Which of 10 crystals that contain aluminium has a band gap of 3.3 eV, within 0.1 eV? We calculate the band gap for one candidate at a time, with r2SCAN in VASP.

Earlier calculations give the mean nearest-neighbour distance of each candidate. The table below lists them.

| candidate | mean nearest-neighbour distance (Å) |
|---|---|
| ScAlN2 (Pmm2) | 2.0892 |
| Li3AlMo2As2O14 (P-1) | 1.7802 |
| TiAl6Mo (Cmmm) | 2.6789 |
| Al5Cu2Ru3 (P2/m) | 2.5466 |
| Al2Re (P6_3/mmc) | 2.5364 |
| V2AlB2 (Cmmm) | 2.0644 |
| Al3Sb2P (Imm2) | 2.4789 |
| AlIn5WO12 (P1) | 1.9726 |
| HfAlPd (half-Heusler) | 2.6726 |
| Al5SbAsP3 (R3m) | 2.4111 |

Among crystals that contain aluminium, a larger mean nearest-neighbour distance mostly goes with a smaller band gap. Earlier results show this. It guides our choice.

Our first choice is Al5Cu2Ru3. The calculated band gap is 0.0 eV. This is too low. So we pick a crystal with a smaller mean nearest-neighbour distance: Li3AlMo2As2O14, with 1.7802 Å. It gives 3.3 eV. With this crystal the search is complete.